## Finding the share of Si replaced by Ge that gives Si (diamond) a chosen bulk modulus

We want to find the share of Si replaced by Ge at which Si (diamond) has a bulk modulus of 75.64 GPa, give or take 2.00 GPa. To do so, we run calculations with PBE in VASP 6.6.1. The calculations can only be carried out at a fixed set of settings, namely 0, 25, 50, 87.5 and 100 %.

The search opens at 0 %, with a result of 89.13 GPa.

The first run already used a setting at one end of the available range, and its result came out too high. That leaves only settings on one side to try, so the next run uses 25 %. It gives 82.10 GPa.

A straight line through the last two runs reaches the target at about 48 %. The nearest available setting is 50 %, which gives 75.78 GPa.

This result is within the tolerance, which brings the search to an end.